This page records a search among 11 films that contain molybdenum for a surface energy of 1.6 J/m², within 0.1 J/m². Each candidate is calculated in turn with MACE-MPA-0 in MACE.

Values of mean nearest-neighbour distance, known for each candidate from previous calculations, are summarised in the following table.

```json
[
  {"candidate": "TaMo2(110)", "crystal structure": "Fmmm", "film": "5.3 Å", "mean nearest-neighbour distance (Å)": 2.581},
  {"candidate": "TiMo3N2(010)", "crystal structure": "Imm2", "film": "8.4 Å", "mean nearest-neighbour distance (Å)": 2.075},
  {"candidate": "Mo2N(10-11)", "crystal structure": "R-3m", "film": "4.9 Å", "mean nearest-neighbour distance (Å)": 2.053},
  {"candidate": "MoP(10-10)", "crystal structure": "NiAs type", "film": "11.1 Å", "mean nearest-neighbour distance (Å)": 2.403},
  {"candidate": "VPt4Mo(100)", "crystal structure": "C2/m", "film": "16.8 Å", "mean nearest-neighbour distance (Å)": 2.717},
  {"candidate": "FePt2Mo(110)", "crystal structure": "P4/mmm", "film": "7.7 Å", "mean nearest-neighbour distance (Å)": 2.646},
  {"candidate": "TiMo3CN(010)", "crystal structure": "Imm2", "film": "8.5 Å", "mean nearest-neighbour distance (Å)": 2.056},
  {"candidate": "Ta3Co2Mo(110)", "crystal structure": "Fmm2", "film": "8.6 Å", "mean nearest-neighbour distance (Å)": 2.479},
  {"candidate": "NiMoSi(110)", "crystal structure": "half-Heusler", "film": "5.9 Å", "mean nearest-neighbour distance (Å)": 2.369},
  {"candidate": "Zr2NbMoC4(010)", "crystal structure": "C2/m", "film": "6.4 Å", "mean nearest-neighbour distance (Å)": 2.118},
  {"candidate": "WMoN2(100)", "crystal structure": "Imm2", "film": "7.2 Å", "mean nearest-neighbour distance (Å)": 2.090}
]
```

Among films that contain molybdenum, a larger mean nearest-neighbour distance has mostly been found together with a higher surface energy in earlier results. The choice of the next candidate was guided by this.

The search is started with WMoN2(100). Its surface energy is found to be 2.1 J/m². Since the value is too high, a smaller mean nearest-neighbour distance is looked for. Mo2N(10-11) (2.053 Å) is chosen and gives 1.6 J/m². The target of 1.6 J/m² is met within the tolerance, so this crystal is the one that was looked for.